Tuning the mean nearest-neighbour distance of Si3Sn (P-4m2) by biaxial strain in the (001) plane

Question: at which biaxial strain in the (001) plane does the mean nearest-neighbour distance of Si3Sn (P-4m2) come to 2.464 Å, within 0.002 Å? I answer it with GFN1-xTB calculations in tblite 0.8.0. I have no settings other than -3, -1.5, 0, +1.5 and +3 % to work with.

First run, at 0 %: 2.452 Å. The value so far is too low. Since stretching a crystal usually moves its atoms apart, I moved to +3 %, which gave 2.477 Å. A linear estimate gives about +1.4 %. I take +1.5 %, the nearest setting, and get 2.465 Å. This is close enough to 2.464 Å. The search ends after three runs.